# Finding the share of N replaced by P at which Li3N (P6/mmm) reaches a target lattice parameter a

Target: a lattice parameter a of 4.335 Å (tolerance 0.040 Å) for Li3N (P6/mmm), to be reached by adjusting the share of N replaced by P. Method PBEsol, code VASP. No settings other than 0, 33.3, 66.7 and 100 % can be run.

Run 1, at 33.3 %: 3.884 Å. This is under the target. A second point is needed to see which way to move, so the next run is at 0 %: 3.610 Å. A straight line through the last two runs reaches the target at about 88 %. The nearest available setting is 100 %, which gives 4.352 Å. This is within the tolerance, and the search ends after three runs.